The aim is to find the share of Br replaced by Cl at which the band gap of MgZnBr4 (single layer) reaches 4.101 eV, within 0.050 eV. This is determined with PBEsol calculations in the unnamed code. Runs are available at 0, 12.5, 75 and 100 % and at no intermediate or further settings.

The first calculation is done at 0 % and gives 3.552 eV. The first run used a setting at one end of the available range, and the result was too low. Only settings on one side are therefore left, and 12.5 % was run next. It gave 3.662 eV.

A linear estimate based on the last two runs gives 62 %. This is rounded to the nearest available setting, 75 %, which gives 4.090 eV. Since this is close enough to 4.101 eV, the search is complete.